The shear modulus of Si (diamond) depends on the share of Si replaced by Ge. Target: 18.6 GPa, tolerance 2.0 GPa. Each run is a SevenNet-0 calculation in SevenNet 0.13.0. The run grid is fixed at 0, 25, 50, 87.5 and 100 %. Points between these settings cannot be run.

Start at 25 %. Result: 40.6 GPa. Too high, and one point cannot show the trend. Second run at 0 %: 51.1 GPa. A straight line through the last two runs reaches the target at about 77 %. The nearest available setting is 87.5 %. It gives 17.9 GPa. That meets the target of 18.6 GPa within the tolerance. No further runs are needed.